## A wanted effective electron mass within a set of crystals that contain calcium

Among 9 crystals that contain calcium, we look for an effective electron mass of 0.205 mₑ, within 0.040 mₑ. The effective electron mass of each candidate is calculated in turn, with r2SCAN in VASP. The table below lists the band gap of each candidate, taken from earlier calculations.

| candidate | structure | band gap (eV) |
|---|---|---|
| CaAlInTe2S2 | C2 | 2.757 |
| NaCaP | P-62m | 1.752 |
| CaMgAsBr | Pmm2 | 1.474 |
| CaCO3 | Pnma | 5.449 |
| CaSiN2 | I-42d | 4.480 |
| CaHgF4 | P4/nmm | 2.590 |
| BaCaHf2O6 | P4/mmm | 4.233 |
| SrCaTi2O6 | Fm-3m | 2.297 |
| CaZrHfPbO6 | F-43m | 3.609 |

The search is guided by a trend seen in earlier results for crystals that contain calcium, where a larger band gap mostly goes with a larger effective electron mass.

The first candidate is NaCaP, and its effective electron mass comes out as 0.322 mₑ.

Too high. We therefore choose CaMgAsBr, with a smaller band gap of 1.474 eV, and obtain 0.228 mₑ.

So this crystal fits the target within the tolerance, and we stop here.